Candidates with a given formation energy from crystals of space group I-4m2

Using PBEsol in the unnamed code, the formation energy is calculated candidate by candidate until one of the 14 crystals of space group I-4m2 comes within 0.100 eV/atom of −2.874 eV/atom. For each candidate, the volume per atom is already known from earlier calculations:

```
candidate,volume per atom (Å³)
Zn5TeSe4,23.4
LaTaSiGeO8,12.1
TiSnO4,12.7
TiSiO4,10.0
ZrTi2WGe4,17.4
ZrTi2WSi4,16.5
PdSiGe,16.8
TaNb2VC4,10.5
Cd5Te3Se2,31.7
AlGa2In2Sb5,31.0
HfSi2Ge3,23.4
AlCuRu2,13.0
VMoC,11.6
ZrTi2WC4,10.6
```

Earlier results for crystals of space group I-4m2 show that those with a larger volume per atom mostly have a higher formation energy. This guides the choice of candidates.

The first candidate is TaNb2VC4, and its formation energy comes out as −0.580 eV/atom. Since the value is above the target, a candidate with a smaller volume per atom is chosen: TiSiO4, at 10.0 Å³. Its result is −2.890 eV/atom. That makes it the crystal sought, and the search stops after two runs.